This entry records a search among 13 crystals that contain cadmium for one with a formation energy of -0.45 eV/atom, to within 0.07 eV/atom. Candidates are calculated one after another using SevenNet-0 in SevenNet 0.13.0.

From previous calculations, the following values of the volume per atom are known for the candidates.

```
candidate,structure,volume per atom (Å³)
ZnCdSi2O6,C2/c,11.8
Ba3Mg2CdB3O9F3,R3,14.5
Cd3HgS4,P3m1,26.5
LaGaCd,P-6m2,25.5
MgCd5Se3S3,P3m1,27.6
MgGa4CdO8,F-43m,11.4
CdRh2GePb2,Fmm2,20.7
ZnCd2HgS4,P3m1,24.9
CdF2,fluorite,13.7
AlInCdO4,Imma,12.6
Mg3Zn2CdO6,P31m,13.0
GaInCdO4,Imma,13.2
MgZnCd2O4,Pmma,12.2
```

Among crystals that contain cadmium, a larger volume per atom has in earlier results mostly gone with a higher formation energy, and the selection is made accordingly. The first calculation, for Mg3Zn2CdO6, yielded -1.99 eV/atom. Too low. Following the rule of thumb, ZnCd2HgS4 was chosen next for its larger volume per atom of 24.9 Å³, and it gave -0.53 eV/atom. A linear estimate from the last two results placed the target at a volume per atom of about 25.6 Å³. The nearest candidate left was LaGaCd (25.5 Å³), which gave -0.50 eV/atom. This identifies the crystal in question, and no further candidates were examined.